## Search for the pressure that gives Cu2P2O7 (C2/m) a target volume per atom

At which pressure does Cu2P2O7 (C2/m) have a volume per atom of 10.255 Å³? A deviation of up to 0.070 Å³ is accepted. The search uses SevenNet-l3i5 calculations run in SevenNet 0.13.0. Only the settings 0, 3, 6 and 12 GPa are available for runs.

The first run is made at 0 GPa. It gives 11.603 Å³.

The last result was too high. It follows from physics that pressure lowers the volume per atom. The search accordingly proceeds to 3 GPa. The run gives 11.080 Å³.

A linear estimate from the last two runs gives about 7.7 GPa. The closest setting available is 6 GPa. The run there gives 10.746 Å³.

A straight line through the last two runs reaches the target at about 10.4 GPa. The nearest available setting is 12 GPa. It gives 10.290 Å³.

The target of 10.255 Å³ is met within the tolerance. The search stops here.

The following table gives every run described so far. The rows follow the order in which the runs were made.

| pressure (GPa) | volume per atom (Å³) |
|---|---|
| 0 | 11.603 |
| 3 | 11.080 |
| 6 | 10.746 |
| 12 | 10.290 |